For Cu (fcc), the mean nearest-neighbour distance is to be brought to 2.5332 Å, within 0.0020 Å, by varying the thickness of a film with (111) faces. Calculations with EAM in LAMMPS 22 Jul 2025 supply the values. Results can be obtained at 4.1, 10.3, 16.4 and 22.6 Å, but not at intermediate settings.

Run one is made at 22.6 Å and gives 2.5448 Å. A value too high at the extreme setting leaves settings on one side only. Of these, 16.4 Å comes next. Its result is 2.5409 Å. The value moved toward the target without reaching it, so the search continues to 10.3 Å. There the result is 2.5328 Å. This meets the tolerance. The search is complete.

The runs described above are listed below in the order in which they were made.

| thickness (Å) | mean nearest-neighbour distance (Å) |
|---|---|
| 22.6 | 2.5448 |
| 16.4 | 2.5409 |
| 10.3 | 2.5328 |